Calculations with PBE in Quantum ESPRESSO 7.5 were used to determine at which strain along [1-100] under uniaxial stress the volume per atom of Nb3VSiC3 (P3m1) came to 11.91 Å³, within 0.01 Å³. The calculations were restricted to the settings -3, -2, -1 and 0 %, and no other values were accessible.

Starting at 0 %, the first result was 12.04 Å³. At this stage the result was too high. It is known that stretching a crystal usually gives it more volume, so the search moved to −2 %. There the value was 11.95 Å³.

A straight line through the last two runs reached the target at about −2.9 %. The nearest available setting was −3 %, which gave 11.91 Å³. The result lay within the tolerance of the target, so the search for 11.91 Å³ was complete after three runs.

The table below collects every run from this section, in the order in which they were performed.

```
strain (%)  volume per atom (Å³)
0                          12.04
−2                         11.95
−3                         11.91
```